We wish to determine the biaxial strain in the (10-10) plane for which MgZnO2 (P3m1) has a density of 5.44 g/cm³, allowing a tolerance of 0.01 g/cm³. Each trial is a calculation with PBEsol, carried out in the unnamed code. Calculations are available only at the following settings: -3, -2, -1 and 0 %.

The first run, at 0 %, gives 5.30 g/cm³. Because stretching a crystal usually lowers its density, a result that is too low tells us on which side of the current setting to look. The next run uses -1 % and yields 5.37 g/cm³. A straight line through the last two runs reaches the target at about -2.0 %. The nearest available setting is -2 %, which gives 5.44 g/cm³. The result is within the tolerance, so the target of 5.44 g/cm³ is met and no further runs are needed.